Tuning the strain normal to the plane of WMo2 (Fmmm) by biaxial strain in the (100) plane

For WMo2 (Fmmm), the question is which biaxial strain in the (100) plane gives a strain normal to the plane of 1.483 %, with a tolerance of 0.100 %. The runs use rev-vdW-DF2 in CP2K. Calculations are available only at -2, -1, +1 and +2 %.

The calculation at -1 %, the first in the series, gives 0.745 %. So far the value is too low. It is known that a crystal that is stretched in a plane usually gets thinner across it, and this points to -2 % as the next setting. The calculation there gives 1.520 %. The target is reached within the tolerance, and the search finishes here. Between the runs, a value of exactly 1.483 % would lie at roughly -1.95 %.